### LaYO3 (P-3m1) and its density: a scan of biaxial strain in the (0001) plane

Runs with PBEsol in VASP 6.6.1 are used to determine the biaxial strain in the (0001) plane at which LaYO3 (P-3m1) has a density of 6.20 g/cm³, within 0.01 g/cm³. Calculations are available only at -3, -1.5, 0, +1.5 and +3 %.

The first run, at 0 %, gives 6.27 g/cm³.

At this stage the result is too high. It is known that stretching a crystal usually lowers its density, so the search moved to +3 %, which gave 6.14 g/cm³.

The last two runs, joined by a straight line, reach the target at approximately +1.6 %. The next run is therefore at +1.5 %, which gives 6.20 g/cm³.

This meets the target within the tolerance, so the search is complete after three runs.

The runs discussed, in the order in which they were done:

```
strain (%),density (g/cm³)
0,6.27
3,6.14
1.5,6.20
```